For SiCN2 (Pmn2_1), the biaxial strain in the (001) plane giving a minimum direct gap of 3.57 eV, within 0.03 eV, was sought. The runs used DD-r2SCANH in VASP 6.6.1. The calculations used structures previously relaxed with r2SCAN. Runs were available for 0, +1, +2 and +3 %, and only for these.

At 0 %, the starting point, the result was 4.17 eV. With the first run at the end of the range and its value too high, only one direction was left to search. The run at +2 % followed and returned 3.78 eV. The straight line through the last two points crossed the target at about +3.1 %. At +3 %, the nearest setting, the result was 3.57 eV. With this the target of 3.57 eV was met within the tolerance, and the search stopped.

The runs described above are listed below in the order in which they were carried out.

\begin{tabular}{lr}
\hline
strain (\%) & minimum direct gap (eV) \\
\hline
0 & 4.17 \\
2 & 3.78 \\
3 & 3.57 \\
\hline
\end{tabular}